# Matching a chosen effective hole mass within crystals that contain zirconium

We are looking for a crystal with an effective hole mass of 1.90 mₑ, give or take 0.06 mₑ, among 9 crystals that contain zirconium. Each candidate is calculated in turn with r2SCAN, using VASP. Values of band gap already calculated for the candidates:

```
candidate,band gap (eV)
ZrGeTe4 (Cmc2_1),0.6
Zr3SiO8 (Immm),3.0
ZrSnSe4 (I-4),1.2
MgZrTiO5 (Amm2),3.5
PbZrO3 (P4mm),2.6
ZrHfSe4 (Pc),1.0
ZrHfSiGeO8 (P-1),2.1
CaZrO3 (Pnma),2.8
ZrHf2TiO8 (R3m),2.4
```

Previous results suggest that, for crystals that contain zirconium, the effective hole mass is mostly larger where the band gap is larger. Candidates are picked with this in mind.

First up is ZrHfSe4, which gives 0.31 mₑ.

Since that is too low, Zr3SiO8 is run next for its larger band gap (3.0 eV). It gives 1.72 mₑ.

The last two results, joined by a straight line, point to a band gap of about 3.3 eV. Running MgZrTiO5 (3.5 eV), the nearest remaining, gives 3.14 mₑ.

No match found over three runs. The search rule, taken with the results to date, points to a band gap between 3.0 eV and 3.5 eV for the crystal we are after. None of the candidates not yet tried lies in that interval. The closest was Zr3SiO8, at 1.72 mₑ.